# Looking through sheets that contain tellurium for the electron affinity we are after

The goal is an electron affinity of 3.9 eV, within 0.1 eV. The candidates are 15 sheets that contain tellurium. We compute them one by one using r2SCAN in VASP 6.6.1.

From earlier calculations, we already know the band gap of each candidate. Here they are.

```
candidate     band gap (eV)
Zr2TeSe2S              0.39
Hf3Te2Se3S             0.40
Ge3BiSb5Te12           0.91
Al6TeSe5               2.34
BiAs5Te7Se2            0.64
CdBi2Te4               1.08
PbBi2Te4               1.32
Sn3BiSb5Te12           0.81
CuMoTeO6               0.67
Sc2TeSe2               0.91
HfTe2I2                1.39
Zr3TeSeS4              1.04
AlGa3TeSeS2            1.45
Zr2TeSeS2              0.27
Al3GaTe4               1.64
```

We can lean on earlier results for sheets that contain tellurium. In those, the electron affinity is mostly smaller where the band gap is larger. So we pick candidates with that in mind.

The search begins with CuMoTeO6. Its electron affinity is 7.1 eV.

The result is too high, so the next band gap should be larger. Al6TeSe5 has 2.34 eV. It gives 3.1 eV.

The result is too low, so the next band gap should be smaller. Al3GaTe4 has 1.64 eV. It gives 3.4 eV.

We fell short. So we pick PbBi2Te4, which has a smaller band gap of 1.32 eV. The result is 4.3 eV.

Use the last two results for a linear estimate. It gives a band gap near 1.46 eV. The best match left is AlGa3TeSeS2, at 1.45 eV, which gives 3.9 eV.

This is close enough to 3.9 eV. So this crystal is the one we wanted.